For Li3P (P6_3/mmc), the aim is an in-plane stress of -2.822 GPa, within 0.300 GPa. The biaxial strain in the (0001) plane is varied, and each setting is calculated with PBEsol+D3 in GPAW 26.7.0. Calculations are available only at -2, -1, +1 and +2 %.

At -1 %, the first calculation gives -1.417 GPa. The value so far is too high. It is known that more stretching needs more tensile stress. The next run therefore uses -2 %, which gives -2.989 GPa. With this value the target is reached within the tolerance. The search is complete.